Among 8 crystals of space group P-3m1, one with an elastic constant C11 of 115.06 GPa, within 4.00 GPa, was sought. Candidates were calculated one after another with PET-MAD-S 1.6, using UPET 0.3.1. Earlier calculations had given the mean nearest-neighbour distance for each candidate, listed in the table below.

| candidate | mean nearest-neighbour distance (Å) |
|---|---|
| CsTlI2 | 3.636 |
| BaPb2As2 | 2.963 |
| SrMg2P2 | 2.706 |
| KTlCl2 | 3.166 |
| InAuPd2Sn2 | 2.784 |
| NbMo2N3 | 2.187 |
| KTlBr2 | 3.318 |
| KTlI2 | 3.534 |

For crystals of space group P-3m1, earlier results indicated that the elastic constant C11 was mostly lower where the mean nearest-neighbour distance was larger. This rule guided the search.

The first candidate was KTlBr2, whose elastic constant C11 came out as 21.58 GPa. The result was too low, so a crystal with a smaller mean nearest-neighbour distance was taken next: BaPb2As2, whose mean nearest-neighbour distance is 2.963 Å. It gave 49.15 GPa. To raise the value, SrMg2P2 was calculated next, its mean nearest-neighbour distance being 2.706 Å and thus smaller. The result was 114.34 GPa. This crystal matched the target of 115.06 GPa, and the search was ended after three runs.